A crystal with a maximum zone-centre phonon frequency without LO shift of 532 cm⁻¹, to within 10 cm⁻¹, is to be found among 16 crystals that contain calcium. Each candidate is calculated in turn with LDA in CP2K.

Values of the mean nearest-neighbour distance from earlier calculations are given below for all candidates.

```
candidate,mean nearest-neighbour distance (Å)
CsKCa2Sb2 (Pmmm),3.2662
Ca2AsCl (P3m1),2.7856
Ca3AsI3 (Pm-3m),3.0390
CaCd2As2 (P-3m1),2.7382
Ca2AlSb (Amm2),2.9475
Ca2PCl (P3m1),2.7586
CaZnSeS (R3m),2.4242
Ca6PbBiN2 (Fm-3m),2.6016
CaZnO2 (Cmmm),2.0200
Ca2PBr (P-6m2),2.8326
Ca4Bi2O (I4/mmm),2.6513
Ca6BiSbN2 (Fm-3m),2.5898
Ca3Ag3Bi2P (P-6),2.7975
CaHgSO (P6_3mc),2.2793
CaSiAs2 (I-42d),2.4689
Rb2Ca2SbAs (P4mm),3.1473
```

Among crystals that contain calcium, a larger mean nearest-neighbour distance has mostly been found together with a lower maximum zone-centre phonon frequency without LO shift in earlier results, and the selection was guided accordingly. The first candidate is Ca3AsI3, and its maximum zone-centre phonon frequency without LO shift comes out as 199 cm⁻¹. The last value lies below the target. Moving to a smaller mean nearest-neighbour distance, CaHgSO (2.2793 Å) is calculated, and 527 cm⁻¹ is obtained. The target of 532 cm⁻¹ is matched within the tolerance by this crystal, and the search was closed after two runs.